## Dependence of the density of Ti2AlN (P6_3/mmc) on biaxial strain in the (0001) plane

At which biaxial strain in the (0001) plane does the density of Ti2AlN (P6_3/mmc) reach 4.478 g/cm³, within 0.010 g/cm³? AM05 calculations in VASP are used to find out. Runs are available only at -3, -2, -1 and 0 %.

Run 1 at 0 %: 4.414 g/cm³. The last result is too low. Given that stretching a crystal usually lowers its density, the search continues with −2 %. The result there is 4.541 g/cm³. The last two results, joined by a straight line, point to about −1.0 %. We run the nearest available setting, −1 %, and obtain 4.476 g/cm³. This meets the target of 4.478 g/cm³ within the allowed deviation. No further runs are needed.